Choice of the shear strain between [0001] and [1-100] for a wanted mean nearest-neighbour distance in InSb (wurtzite)

The mean nearest-neighbour distance of InSb (wurtzite) is to be brought to 2.849 Å, within 0.001 Å. The required shear strain between [0001] and [1-100] is found by runs with TPSS, done in VASP. Runs are possible only at 0, +1.5, +3 and +4.5 %.

First, 0 % is tried. It gives 2.855 Å. Too high a value was returned by the first run. That run had been made at an extreme setting. For this reason the remaining candidates all lie on one side, and +3 % is taken next. The result is 2.849 Å. The target of 2.849 Å is therefore reached within the tolerance. The search stops here.